Among 10 crystals that contain palladium, the aim is a Fermi velocity of 3.07 ×10⁵ m/s (tolerance 0.08 ×10⁵ m/s). Candidates are calculated one by one using PW91 in GPAW 26.7.0. Before the calculations, each crystal structure was relaxed with PBE. The following table gives the known mean atomic mass of every candidate.

```
candidate  structure  mean atomic mass (u)
MnFeNiPd        Pmmm                  69.0
CoPdGe          P3m1                  79.3
PdPt2      CdI2 type                 165.5
AgAuPd2         C2/m                 129.4
CoNiPd          P3m1                  74.7
CoNi2Pd        P-6m2                  70.7
FePd          P4/mmm                  81.1
CoPdPt          P3m1                 120.1
CoCuPd          P3m1                  76.3
Fe2CoPd        P-6m2                  69.3
```

For crystals that contain palladium, a higher Fermi velocity has mostly been found together with a higher mean atomic mass, and the selection relies on this.

The first candidate is FePd, with a Fermi velocity of 4.66 ×10⁵ m/s. This is too high, so a crystal with a lower mean atomic mass follows: MnFeNiPd, with 69.0 u. It gives 3.07 ×10⁵ m/s. This is the crystal sought, and the search ends after two runs.